### Finding the biaxial strain in the (0001) plane that sets the density of Te (P3_121)

Question: at which biaxial strain in the (0001) plane does the density of Te (P3_121) reach 6.818 g/cm³, within 0.020 g/cm³? We answer this with PBE+D3(BJ) calculations in Quantum ESPRESSO. Runs can be done at -2, -1, 0, +1 and +2 % and nowhere else. Any answer has to come from one of these settings.

The first run, at 0 %, gives 6.638 g/cm³. The search stands at a value that is too low. It is known that stretching a crystal usually lowers its density. Following that, the next setting is -1 %. It gives 6.721 g/cm³. A straight line through the last two points hits the target near -2.2 %. Running at -2 %, the closest setting, gives 6.805 g/cm³. That is within the tolerance of the target. The search ends here.